The aim is to find the pressure at which TiSnS4 (Imma) has a mean nearest-neighbour distance of 2.4490 Å to within 0.0010 Å. Each run is a PBEsol calculation in GPAW 26.7.0. No settings other than 0, 1, 2, 3 and 4 GPa can be run.

The first run, at 2 GPa, gives 2.4439 Å. The current value is too low. It is known that pressure usually brings the atoms closer together. Accordingly, 1 GPa comes next and yields 2.4494 Å. This meets the target within the tolerance, which ends the search. Interpolation between the runs puts the exact value of 2.4490 Å at about 1.07 GPa.